## Screening crystals with the fluorite structure for a target lattice parameter a

I am looking for a crystal among 11 crystals with the fluorite structure whose lattice parameter a is 5.8397 Å, give or take 0.0700 Å. Each candidate is calculated separately with r2SCAN in VASP. The mean atomic mass is already known for every candidate and is listed below.

| candidate | mean atomic mass (u) |
|---|---|
| CaF2 | 26.02 |
| SbO2 | 51.25 |
| MgF2 | 20.77 |
| BaH2 | 46.45 |
| SiPb2 | 147.49 |
| TaAl2 | 78.30 |
| CrSi2 | 36.06 |
| SrF2 | 41.87 |
| CaCl2 | 36.99 |
| BaBr2 | 99.05 |
| BaF2 | 58.44 |

Earlier results for crystals with the fluorite structure show that those with a higher mean atomic mass mostly have a larger lattice parameter a. I used this to guide the choice. The first candidate is CrSi2, with a lattice parameter a of 5.7001 Å. Since the result is below the target, I picked a crystal with a higher mean atomic mass: SrF2, at 41.87 u. It gives 5.7966 Å. That is within tolerance of the target, so this is the crystal the search was for.